For CdSe (zinc blende), the share of Cd replaced by Mg that gives a band gap of 1.250 eV within 0.100 eV is determined with LDA, using CP2K. Only the settings 0, 25, 50, 75 and 100 % are available for runs.

At 0 %, a value of 0.373 eV is obtained in the first run. The first run was made at one end of the available settings, and its value was too low. Only settings on one side remain, so 25 % was run next. It gave 0.843 eV.

A linear estimate from the last two runs places the target at about 47 %. The run is made at 50 %, the nearest available setting, and gives 1.280 eV. The result is close enough to 1.250 eV, so the search is ended. In total, three runs were made.